# Going through crystals that contain gallium to match a minimum direct gap

Which of 9 crystals that contain gallium has a minimum direct gap of 2.2 eV, within 0.1 eV? To find out, we run PBE+D3 calculations in SIESTA, one candidate per run. These calculations start from structures relaxed earlier with another method, namely PBEsol.

What we have to start with is the mean atomic mass of each one:

| candidate | structure | mean atomic mass (u) |
|---|---|---|
| Ga4As3P | Pm | 66.8 |
| GaP | wurtzite | 50.3 |
| Ga3AsP2 | P3m1 | 57.7 |
| Al3Ga2SbAs4 | R3m | 64.2 |
| AlGaIn2P4 | I-4 | 56.3 |
| Ga8AsP7 | Cm | 53.1 |
| AlGa3O6 | Cm | 33.2 |
| Al5GaAs6 | Pmm2 | 54.5 |
| GaInN2 | P3m1 | 53.1 |

We can lean on earlier results here. For crystals that contain gallium, a higher mean atomic mass mostly comes with a smaller minimum direct gap.

Starting with Ga8AsP7, we get a minimum direct gap of 1.0 eV. Below the target. Next is AlGa3O6, whose mean atomic mass is lower at 33.2 u, giving 2.7 eV. That is too high, so a crystal with a higher mean atomic mass comes next: GaP, with a mean atomic mass of 50.3 u. It gives 1.4 eV. So this is where the search ends up after three runs. From the results so far and the rule we used to steer it, the crystal we want should have a mean atomic mass between 33.2 u and 50.3 u, with 2.2 eV as the goal. None of the candidates we haven't tried yet falls inside that range. The closest result was for AlGa3O6, at 2.7 eV.